At which biaxial strain in the (0001) plane does the band gap of Cs2O (R-3m) come to 1.574 eV, within 0.005 eV? Calculations with r2SCAN+D3(BJ), run in the unnamed plane-wave code, are used to settle this. Runs are possible only at the following settings: -1.2, 0, +1.2 and +2.4 %.

The initial run is made at 0 % and returns 1.533 eV. As the result is too low and the direction of change is not yet known, the workflow tries -1.2 % next and obtains 1.574 eV. This result lies within the tolerance around the target of 1.574 eV, so the search stops here after two runs.